**How the minimum direct gap of BAs (zinc blende) responds to strain along [111] under uniaxial stress**

We seek the strain along [111] under uniaxial stress for which the minimum direct gap of BAs (zinc blende) equals 3.50 eV within 0.05 eV. The calculations are done with HSE06@PBE using GPAW 26.7.0. Structural relaxation was done separately, using PBEsol. Calculations could be carried out at 0, +1.5, +3 and +4.5 % and at no other settings.

At 0 %, the calculation yields 4.11 eV. Since the first setting lies at one end of the range, a result that is too high leaves only one side open. The search moves to +3 %. This run gives 3.52 eV. This is close enough to the target value of 3.50 eV. The search therefore ends.